Calculations with PBE in CP2K 2026.2 show at which biaxial strain in the (001) plane the minimum direct gap of HfTiO4 (Pmmm) comes to 1.898 eV, within 0.006 eV. Before these calculations, the structures were relaxed with a different method, r2SCAN. We can compute results at -2, -1, 0, +1 and +2 %, and at no other setting.

First, a run at 0 %. It gives 1.871 eV.

This value is too low. With only one run, the direction is open. A second run at +2 % gives 1.802 eV.

Drawing a straight line through the last two results gives about -0.8 %. The run at -1 %, the nearest setting, yields 1.899 eV.

This matches the target within the tolerance, so the search ends after three runs.